# Screening crystals that contain sodium for a chosen volume per atom

Among 12 crystals that contain sodium, one with a volume per atom of 20.7 Å³ is sought. The tolerance is 0.5 Å³. Candidates are calculated one after another with PET-OMat-S in UPET. For every candidate, the mean atomic mass is already known. It is given in the table below.

| candidate | mean atomic mass (u) |
|---|---|
| Na2MoO4 (spinel) | 29.42 |
| NaSn2As2 (R-3m) | 82.05 |
| K2NaAlF6 (Fm-3m) | 24.22 |
| NaLi2HfCuSe4 (P-42m) | 66.09 |
| NaTiS2 (R-3m) | 33.74 |
| NaNiO2 (C2/m) | 28.42 |
| NaGeI3 (R3m) | 95.26 |
| NaScBi2As2 (Pmm2) | 105.96 |
| NaBiSe2 (Fd-3m) | 97.48 |
| Na3LiScNbN4 (Pm) | 26.98 |
| Na3Li4AgSe4 (P-43m) | 43.37 |
| NaAuPb (Fmmm) | 142.39 |

For crystals that contain sodium, earlier results link mean atomic mass and volume per atom. A higher value of one mostly comes with a higher value of the other. The choice of candidates follows this.

Na3LiScNbN4 is calculated first. It gives 16.2 Å³.

The target is higher than this. A higher mean atomic mass is needed. Na3Li4AgSe4, with 43.37 u, yields 22.1 Å³.

By a straight line through the last two points, the target lies near a mean atomic mass of 39.48 u. Of the candidates left, NaTiS2 is closest, with 33.74 u. It yields 18.5 Å³.

This search found no crystal that meets the target of 20.7 Å³. After three runs, the expected mean atomic mass lies between 33.74 u and 43.37 u. None of the candidates not yet tried has a value there. The closest result came from Na3Li4AgSe4, at 22.1 Å³.